Which biaxial strain in the (001) plane gives ZrBr4 (P2/c) an in-plane stress of -0.38 GPa, to within 0.06 GPa? We find out by calculating with r2SCAN+D3(BJ) in VASP 6.6.1. We can only run calculations at -3, -1.5, +1.5 and +3 %, so those are the settings we have to work with.

We start at +3 % and get 0.47 GPa. Right now we are too high. Here the physics helps: more stretching needs more tensile stress. That points us to -1.5 %, which gives -0.39 GPa. This one lands close enough to -0.38 GPa, inside the tolerance, and the search ends. An interpolation between the runs gives about -1.45 % for exactly -0.38 GPa.